Which of 13 films with (001) faces has a surface energy of 2.254 J/m², within 0.100 J/m²? The surface energy is calculated with PBEsol in VASP, one candidate at a time. The table below gives the mean nearest-neighbour distance of every candidate, taken from earlier calculations.

\begin{tabular}{lrrr}
\hline
candidate & crystal structure & film & mean nearest-neighbour distance (Å) \\
\hline
YBi(001) & rock salt & 12.5 Å & 3.0778 \\
LiF(001) & rock salt & 16.0 Å & 1.9935 \\
Ti2AlCu(001) & P2\_1/m & 22.5 Å & 2.6166 \\
CoB(001) & Pnma & 5.8 Å & 1.8841 \\
In2AuSb2(001) & P2/c & 8.6 Å & 2.7043 \\
AlCoRu(001) & Cmcm & 4.2 Å & 2.4239 \\
HfWO4(001) & P2\_1 & 10.3 Å & 2.0047 \\
RuO2(001) & rutile & 9.3 Å & 1.8871 \\
LuNi4As2(001) & P4\_2/mnm & 7.4 Å & 2.3846 \\
Y(001) & fcc & 9.9 Å & 3.4008 \\
Ta2CoO6(001) & P4\_2/mnm & 18.0 Å & 1.9352 \\
ZrB12(001) & Fm-3m & 11.1 Å & 1.7452 \\
Ni3Bi4(001) & C2/m & 5.4 Å & 2.6180 \\
\hline
\end{tabular}

For films with (001) faces, earlier results suggest that a larger mean nearest-neighbour distance usually comes with a lower surface energy, so the choice follows that trend.

First, In2AuSb2(001) is calculated, with a surface energy of 0.493 J/m². This is too low, so a crystal with a smaller mean nearest-neighbour distance is taken next: Ta2CoO6(001), with 1.9352 Å. It gives 2.292 J/m². Since this value is within the tolerance of the target, the crystal is the one sought, found after two runs.